Among 10 crystals that contain chlorine, we seek one with a mean nearest-neighbour distance of 2.84 Å within 0.03 Å. The calculations use r2SCAN+D3(BJ) as implemented in VASP, one candidate at a time.

The following table gives the known mean atomic mass for all candidates.

| candidate | structure | mean atomic mass (u) |
|---|---|---|
| TiCl3 | R-3 | 38.6 |
| RbCdCl3 | cubic perovskite | 60.8 |
| Rb2CdCl2F2 | P4/mmm | 56.0 |
| Be2Br3Cl | Cm | 48.9 |
| Zn3CdCl8 | R-3m | 49.3 |
| GaCuCl4 | P2/m | 45.8 |
| La2SeCl2F2 | R-3m | 66.5 |
| MnH4Cl2O2 | C2/m | 18.0 |
| InCuCl4 | C2/m | 53.4 |
| Y2Bi2NCl | P3m1 | 107.5 |

Previous results on crystals that contain chlorine indicate that the mean nearest-neighbour distance is mostly larger where the mean atomic mass is higher. The search relies on this trend.

We start with Rb2CdCl2F2, which gives 2.57 Å.

The value lies below the target, so we move to a higher mean atomic mass. La2SeCl2F2 has 66.5 u and gives 2.68 Å.

This falls short of the target. The next candidate has a higher mean atomic mass. We choose Y2Bi2NCl, with 107.5 u, which yields 2.82 Å.

With 2.82 Å, Y2Bi2NCl lies within the tolerance. The search ends after three runs.